**Search among crystals that contain tellurium for a target formation energy**

This search looks among 8 crystals that contain tellurium for a formation energy of -0.4498 eV/atom, within 0.0700 eV/atom, calculating one candidate at a time with PBEsol in VASP 6.6.1.

Known values of mean atomic mass for all candidates are as follows.

```json
[
  {"candidate": "ZnCd2Hg3Te3S3", "structure": "Cm", "mean atomic mass (u)": 114},
  {"candidate": "ScBiTeO2", "structure": "I4mm", "mean atomic mass (u)": 83},
  {"candidate": "Ti4TeO7", "structure": "Pmm2", "mean atomic mass (u)": 36},
  {"candidate": "NaLiZn3Te4", "structure": "P-43m", "mean atomic mass (u)": 82},
  {"candidate": "Zn2CdHgTe2Se2", "structure": "Pc", "mean atomic mass (u)": 107},
  {"candidate": "ZnHg4Te4Se", "structure": "R3m", "mean atomic mass (u)": 146},
  {"candidate": "AuHgTeI", "structure": "Pmma", "mean atomic mass (u)": 163},
  {"candidate": "TaAu3Te2Se2", "structure": "Cmm2", "mean atomic mass (u)": 148}
]
```

In earlier results for crystals that contain tellurium, crystals with a higher mean atomic mass mostly show a higher formation energy, and the candidates are chosen accordingly.

The search begins with AuHgTeI, which gives -0.1544 eV/atom. TaAu3Te2Se2 follows, as its mean atomic mass of 148 u is lower and the last result was too high. The result is -0.2401 eV/atom. From a linear estimate through the last two results, the target lies near a mean atomic mass of 111 u. The closest remaining candidate is ZnCd2Hg3Te3S3, at 114 u, giving -0.2854 eV/atom. Too high. Next comes Zn2CdHgTe2Se2, whose mean atomic mass is lower at 107 u, and it gives -0.4067 eV/atom. This matches the target of -0.4498 eV/atom within the tolerance, and after four runs the crystal sought has been found.